Among 10 crystals that contain nitrogen, we look for one with a minimum direct gap of 1.515 eV, to within 0.200 eV. Calculations use r2SCAN in VASP 6.6.1, one candidate per run. Before these calculations, the structures were relaxed with PBE.

Here are the candidates with their known mean atomic masses:

```
candidate          mean atomic mass (u)
GeSn2N4 (P2_1/m)                  52.30
AlN (wurtzite)                    20.49
SiGeSnN4 (Pm)                     39.35
AlBN2 (P3m1)                      16.45
LaTiNO2 (Pmma)                    46.56
GaInN2 (I-42d)                    53.14
AlGa2In3N6 (P31m)                 49.58
Si5GeN8 (Pm)                      23.22
ZrSi5N8 (R-3m)                    24.55
Sc4GaN5 (R-3m)                    31.96
```

Among crystals that contain nitrogen, a higher mean atomic mass has mostly gone with a smaller minimum direct gap in earlier results, and this guides which candidate we try.

We start with AlN. Its minimum direct gap comes out as 4.691 eV. The last value is too high. A higher mean atomic mass points to LaTiNO2, at 46.56 u, which gives 1.138 eV. That's too low, so next is a crystal with a lower mean atomic mass: SiGeSnN4, at 39.35 u. It gives 1.948 eV. The search comes up empty this time. Every result so far, together with the rule we followed, points to a mean atomic mass between 39.35 u and 46.56 u for the wanted crystal. Yet no untried candidate has a value in that window. LaTiNO2 came closest, with 1.138 eV.